For Ti3NbO8 (Pmm2), the biaxial strain in the (100) plane is varied until the mean nearest-neighbour distance comes within 0.0010 Å of 1.8897 Å. All runs use PBEsol in SIESTA. The settings that can be computed are 0, +1.5, +3 and +4.5 %.

The search starts at 0 %. The result there is 1.8702 Å. The last result was too low. The choice of the next setting follows from the fact that stretching a crystal usually moves its atoms apart. That setting is +1.5 %. It yields 1.8815 Å. A straight line through the last two runs reaches the target at about +2.6 %. The nearest available setting is +3 %. It gives 1.8897 Å. That is within the allowed distance from 1.8897 Å. The search is complete.